At which pressure does the density of AlIn2N3 (P-3m1) reach 7.24 g/cm³, within 0.02 g/cm³? Calculations with PBE in VASP answer this. The available settings are limited to 0, 2, 4 and 8 GPa.

Starting at 0 GPa gives 7.19 g/cm³.

So far the result is too low, and because pressure raises the density, the search moves to 2 GPa: 7.27 g/cm³. Between the neighbouring settings 0 GPa and 2 GPa the result passes 7.24 g/cm³ without either coming within the tolerance. The nearest result is 7.27 g/cm³, for 2 GPa. A straight line between the two gives the target at about 1.3 GPa.